For SrTaNO2 (I4/mcm), the question is which biaxial strain in the (100) plane gives a volume per atom of 13.27 Å³, with a tolerance of 0.04 Å³. The runs use PBEsol in the unnamed plane-wave code. Calculations are available only at 0, +1.5, +3 and +4.5 %.

The calculation at 0 %, the first in the series, gives 12.78 Å³. The value found up to this point is too low. Stretching a crystal usually gives it more volume, so the search moves to +1.5 %, where the result is 13.04 Å³. Drawing a straight line through the last two results puts the target near +2.8 %. The run is made at +3 %, the nearest available setting, and gives 13.30 Å³. That is close enough to the target of 13.27 Å³, and the search stops here.

All the runs described above are collected in the following table, in the order they were carried out.

| strain (%) | volume per atom (Å³) |
|---|---|
| 0 | 12.78 |
| 1.5 | 13.04 |
| 3 | 13.30 |